Screening crystals that contain iodine by their mean nearest-neighbour distance

Which of these 11 crystals that contain iodine has a mean nearest-neighbour distance of 2.1717 Å, within 0.0400 Å? The mean nearest-neighbour distance is calculated for one candidate at a time with PBEsol in VASP 6.6.1.

The mean atomic mass of each candidate is known in advance and listed here.

```
candidate,structure,mean atomic mass (u)
Sr2AgIO6,Fm-3m,50.6
KIO3,P2_1/m,42.8
KTlPb2I6,C2/m,141.9
Rb2SI3Cl3,R3m,76.7
Mn3Sn2IN,R3m,77.6
Ag4IBr3,Pm-3m,99.8
Bi2Sb2P3I3,Cm,113.5
NaSr2SiI,P4mm,70.6
Cs4ICl3,Im-3m,95.6
Hg2BiI,P3m1,184.3
ZnHgPI,Pmm2,106.0
```

Among crystals that contain iodine, a higher mean atomic mass has mostly gone with a larger mean nearest-neighbour distance in earlier results. That guides the choice here.

For Rb2SI3Cl3, the first candidate, the calculation gives 2.7364 Å. Since the result is too high, we turn to KIO3, which has a lower mean atomic mass (42.8 u). It gives 2.0205 Å. Drawing a straight line through the last two results, the target should lie near a mean atomic mass of 50.0 u. The closest remaining candidate is Sr2AgIO6 (50.6 u), which gave 2.1405 Å. That matches 2.1717 Å within the tolerance, so this is our crystal.